**Crystals of space group Pmmm with a chosen density**

Which of these 12 crystals of space group Pmmm has a density of 4.635 g/cm³, within 0.200 g/cm³? Each candidate is calculated in turn, with MACE-MPA-0 in MACE.

The mean atomic mass is known for all of them. It is listed below.

| candidate | mean atomic mass (u) |
|---|---|
| Fe3Ni5PdPt3 | 96 |
| HfTiNb2O8 | 45 |
| BaSrZrRuO6 | 51 |
| CdCoO2 | 51 |
| ZrHf3PC3 | 87 |
| ZrTi3Si4 | 43 |
| NaCdHBr2 | 59 |
| Hf4P3C | 102 |
| HfSiSn2O8 | 48 |
| Re3MoO12 | 53 |
| ScTaB4 | 45 |
| ZrTi7Si8 | 41 |

In crystals of space group Pmmm, the density is mostly higher where the mean atomic mass is higher. Earlier results show this, and we use it to choose. ScTaB4 is calculated first. It gives 7.810 g/cm³. The result is above the target. So the next pick is ZrTi7Si8, with a lower mean atomic mass of 41 u. It gives 4.530 g/cm³. The result is within the tolerance. The search ends with this crystal.